At which share of Sr replaced by La does the Young's modulus of SrCa (CsCl type) reach 35.6 GPa, within 0.9 GPa? We answer this with PBEsol calculations in the unnamed plane-wave code. The calculations can be run at 0, 25, 50, 75 and 100 % and at no other settings.

The search begins at 25 %, with a result of 24.2 GPa.

Too low, but one run alone gives no direction. A second run at 0 % gives 16.4 GPa.

A straight line through the two latest runs hits the target near 62 %, so the next run is at 50 %. It gives 28.2 GPa.

The last two runs, joined by a straight line, point to about 81 %. The closest setting we can use is 75 %, giving 33.7 GPa.

Still short of the target, so we continue in the same direction to 100 % and get 38.2 GPa.

Between 75 % and 100 % there is no further setting, and the target 35.6 GPa lies between their results. Neither is within the tolerance. The closest result is 33.7 GPa, from 75 %. Interpolating linearly, the target would be met at about 86 %.

Below is the full list of runs described above, in chronological order.

```
share replaced (%)  Young's modulus (GPa)
25                                   24.2
0                                    16.4
50                                   28.2
75                                   33.7
100                                  38.2
```